The question is at which share of N replaced by C the transverse speed of sound of HfN (rock salt) reaches 3.31 km/s, within 0.04 km/s. Calculations with SevenNet-0 in SevenNet 0.13.0 answer it. Only the settings 0, 25, 50, 75 and 100 % are available for runs.

The search starts at 0 %. The result is 2.61 km/s. Run 1 used the outermost setting. The value was below the target. Settings past this end do not exist. The search therefore continues inward with 25 %. This run gives 2.88 km/s. A linear estimate from the last two runs gives about 65 %. The closest setting available is 75 %. The run there gives 3.34 km/s. At 75 % the value is 3.34 km/s. This is close enough to 3.31 km/s. In total, three runs were made.